Exercise: at which biaxial strain in the (001) plane does the in-plane stress of IrRe3 (I4/mmm) reach -6.7 GPa, within 1.0 GPa? Calculations with PBE in SIESTA answer this. The available settings are limited to -2, -1, +1 and +2 %.

Run 1, at +1 %, gives 5.6 GPa. Because more stretching needs more tensile stress, a result that is too high calls for -1 % next. It gives -7.1 GPa.

This is within the tolerance, and the search stops here, after two runs. Exactly -6.7 GPa would lie at about -0.94 %, by interpolation between the runs.